Among 12 crystals that contain zinc, the search looks for a volume per atom of 23.310 Å³, within 0.100 Å³. Each candidate receives its own calculation with Stillinger-Weber in LAMMPS. For every candidate, the mean atomic mass is already known and appears in the table.

```
candidate    structure  mean atomic mass (u)
Zn4Se3S          P-43m                 66.31
Zn6TeS5             Cm                 56.68
ZnCd5S6             Cm                 68.32
Zn5Se2S3            C2                 58.10
Zn2SeS           F-43m                 60.45
Zn4CdTeS4           Cm                 62.98
Zn4SeS3           Amm2                 54.58
Zn2Cd2HgS5         R3m                 71.65
Zn5CdS6           P31m                 52.64
Zn2CdS3             R3                 56.56
Zn3CdTe2Se2         Pm                 90.21
Zn3SeS2             R3                 56.54
```

Earlier results for crystals that contain zinc show that those with a higher mean atomic mass mostly have a larger volume per atom. This guides the choice of candidates.

1. A calculation for Zn2CdS3, the first candidate, gives a volume per atom of 21.439 Å³.
2. Since the value lies below the target, the search picks ZnCd5S6, whose mean atomic mass of 68.32 u is higher. It gives 23.950 Å³.
3. A linear estimate from the last two results places the target near a mean atomic mass of 65.32 u. The closest candidate left is Zn4Se3S, at 66.31 u, which yields 22.087 Å³.

After three runs, the search stops with no crystal found. The results and the guiding rule give the wanted crystal a mean atomic mass between 66.31 u and 68.32 u, yet none of the untried candidates lies there. ZnCd5S6 comes closest, with 23.950 Å³.